The task is to find, among 10 crystals that contain tellurium, one with a mean nearest-neighbour distance of 2.84 Å, within 0.03 Å. Candidates are calculated one by one with vdW-DF-cx in SIESTA. Known beforehand: the mean atomic mass of every candidate.

| candidate | mean atomic mass (u) |
|---|---|
| CdHg4Te5 (I-4m2) | 155 |
| SbTe3H (R-3) | 101 |
| MoTeSe (P-3m1) | 101 |
| V3Cu2TeS6 (P-62m) | 50 |
| Bi2Te2Se (R-3m) | 150 |
| Bi2Te (P-3m1) | 182 |
| Pt3Te2Se4 (P3m1) | 128 |
| Al2TeSe (P-3m1) | 65 |
| AgBiTe2 (R-3m) | 143 |
| WSnTe4 (P-6m2) | 135 |

For crystals that contain tellurium, a higher mean atomic mass mostly goes with a larger mean nearest-neighbour distance. We use this to pick the next candidate.

Pt3Te2Se4 is calculated first. It gives 2.60 Å.

Too low. Next comes a crystal with a higher mean atomic mass, CdHg4Te5 (155 u). Result: 2.84 Å.

The result is within the tolerance. The search ends with this crystal.